I looked for the strain along [100] under uniaxial stress that brings the reflectance at 589 nm of W3MoO12 (I4mm) to 21.41 %, within 0.10 %, using TASK in VASP and trying one setting after another. The crystal structures themselves had been relaxed beforehand with r2SCAN. I should add that I can only run the calculations at -2.4, -1.2, 0, +1.2 and +2.4 % and at nothing in between.

To begin with I tried 0 %, which gave 23.19 %.

This was above the target, but with only one run I could not tell which direction to take, so I tried −1.2 % next and got 22.19 %.

On a straight line through the previous two points the target falls at about −2.1 %. Taking the nearest setting, −2.4 %, gave 21.43 %.

Since this lies within the tolerance, the search was complete after three runs.

All of the runs described so far are listed below, from first to last.

```
strain (%)  reflectance at 589 nm (%)
0                               23.19
−1.2                            22.19
−2.4                            21.43
```